**Controlling the lattice parameter a of Pb (fcc) with the share of Pb replaced by Zn**

For Pb (fcc), we look for the share of Pb replaced by Zn that brings the lattice parameter a to 4.748 Å, allowing a tolerance of 0.050 Å. Each run is a PBEsol calculation in VASP 6.6.1. The settings open to us are limited to 0, 25, 75 and 100 %, so only these can be considered.

Our starting point is 100 %. There the result is 3.843 Å. Since the first run sat at an extreme setting and gave too low a value, only one direction is left to search. The next run used 25 %. It gave 4.756 Å. That lies close enough to the target of 4.748 Å, and the search is complete after two runs. An interpolation between the runs places 4.748 Å exactly at about 25.7 %.